Using UPET at the PET-MAD-S 1.6 level, we search for the biaxial strain in the (001) plane at which the density of Ru3WO8 (P2/m) equals 7.800 g/cm³ within 0.007 g/cm³. Calculations could be carried out only at 0, +1.5, +3 and +4.5 %.

The first run, at +3 %, gives 7.844 g/cm³.

The value obtained so far is too high. Since stretching a crystal usually lowers its density, the next run used +4.5 %, which gave 7.797 g/cm³. This value lies within the tolerance, and the search therefore ends after two runs.